The pressure needed for a set Fermi velocity of Al (fcc)

Search over pressure for Al (fcc), target Fermi velocity 14.705 ×10⁵ m/s within 0.010 ×10⁵ m/s, using PBEsol in SIESTA 5.4.2. The settings are limited to 0, 2.5, 5 and 10 GPa.

Run 1, at 0 GPa, gives 14.967 ×10⁵ m/s.

Value too high at the extreme setting of the first run. That leaves settings on one side only. Next: 2.5 GPa, giving 14.848 ×10⁵ m/s.

By a linear estimate the target lies at about 5.5 GPa. Next run at 5 GPa, the nearest setting: 14.763 ×10⁵ m/s.

The last step helped but fell short, so 10 GPa is next, giving 14.706 ×10⁵ m/s.

This is within tolerance, and the search ends after four runs.